The minimum optical phonon frequency of PrO2 (fluorite) depends on the pressure. Using PBEsol in VASP 6.6.1, we search for the setting that brings it to 291.2 cm⁻¹, within 2.0 cm⁻¹. Each run must use one of the following settings: 0, 4, 8 and 12 GPa.

We begin at 4 GPa and obtain 306.7 cm⁻¹. The value is above the target, and one run alone does not indicate the direction of change. A second run at 12 GPa gives 334.8 cm⁻¹. A linear estimate from the last two runs places the target near -0.4 GPa. We therefore run at 0 GPa, the closest setting available, and obtain 291.1 cm⁻¹. The result falls within the tolerance, and the search stops after three runs.